The aim was to find, among 14 crystals of three elements, a crystal whose Young's modulus is 282.5 GPa to within 10.0 GPa. Each candidate was calculated separately using PET-OMat-S in UPET. From earlier calculations, the mean nearest-neighbour distance is already available for all candidates:

```json
[
  {"candidate": "TaAgO3", "structure": "cubic perovskite", "mean nearest-neighbour distance (Å)": 2.164},
  {"candidate": "MnGaCo2", "structure": "Heusler", "mean nearest-neighbour distance (Å)": 2.464},
  {"candidate": "EuCo3Ag2", "structure": "P6/mmm", "mean nearest-neighbour distance (Å)": 2.673},
  {"candidate": "Ti3CN", "structure": "R-3", "mean nearest-neighbour distance (Å)": 2.096},
  {"candidate": "GdMgIr4", "structure": "F-43m", "mean nearest-neighbour distance (Å)": 2.797},
  {"candidate": "ZrTiSi2", "structure": "Pmmm", "mean nearest-neighbour distance (Å)": 2.697},
  {"candidate": "LaLuO3", "structure": "P-6m2", "mean nearest-neighbour distance (Å)": 2.298},
  {"candidate": "Nb6ZnNi", "structure": "Pm-3", "mean nearest-neighbour distance (Å)": 2.626},
  {"candidate": "Ta2AlC3", "structure": "Cmcm", "mean nearest-neighbour distance (Å)": 2.173},
  {"candidate": "HfNb5C5", "structure": "Cm", "mean nearest-neighbour distance (Å)": 2.159},
  {"candidate": "Ni5Pd3Si8", "structure": "Cm", "mean nearest-neighbour distance (Å)": 2.333},
  {"candidate": "ZrSiC2", "structure": "Pm", "mean nearest-neighbour distance (Å)": 2.003},
  {"candidate": "Zr2MnAl", "structure": "Heusler", "mean nearest-neighbour distance (Å)": 2.852},
  {"candidate": "YGa5N6", "structure": "Cm", "mean nearest-neighbour distance (Å)": 1.984}
]
```

For crystals of three elements, previous results indicate that the mean nearest-neighbour distance and the Young's modulus tend to move in opposite directions: where the mean nearest-neighbour distance is larger, the Young's modulus is mostly lower. This informs the order of candidates.

For the first candidate, Ni5Pd3Si8, the Young's modulus comes out as 155.7 GPa.

The value is too low. Moving to a smaller mean nearest-neighbour distance, the next candidate was ZrSiC2, with 2.003 Å, and it gave 304.1 GPa.

Draw a straight line through the last two points. It reaches the target at a mean nearest-neighbour distance of roughly 2.051 Å. Ti3CN, at 2.096 Å, is the closest match left. It gives 282.0 GPa.

With this result, the crystal sought has been found, after three runs.